Adjusting biaxial strain in the (001) plane to reach a target density in TiVO4 (Pc)

The aim is to find the biaxial strain in the (001) plane at which the density of TiVO4 (Pc) reaches 4.188 g/cm³, within 0.007 g/cm³, using PET-OMat-S calculations in UPET. The available settings are 0, +0.75, +1.5 and +2.25 %, and runs at settings in between are not possible.

The first run, at +2.25 %, gives 4.138 g/cm³.

The value so far is too low. Because stretching a crystal usually lowers its density, the next run uses +0.75 %, which gives 4.229 g/cm³.

Following a linear estimate from the last two results, the target lies near +1.43 %, so the next run is at +1.5 %. It gives 4.184 g/cm³.

Here the result falls within the tolerance around the target 4.188 g/cm³, and the search ends.